The question addressed here is which biaxial strain in the (11-20) plane gives TiSn3S8 (R-3m) an in-plane stress of −0.912 GPa, to within 0.200 GPa. Runs are carried out with MACE-MPA-0 in MACE. The set of permitted settings is limited to -2, -1, +1 and +2 %, and any run must use one of these.

A first calculation at +2 % returns 1.717 GPa.

The value so far is too high. Since more stretching needs more tensile stress, the next setting lies on the side this indicates, and −1 % gives −1.024 GPa.

This is within tolerance of the target, so the search ends here.

By interpolation between the calculated points, the value would equal −0.912 GPa at roughly −0.88 %.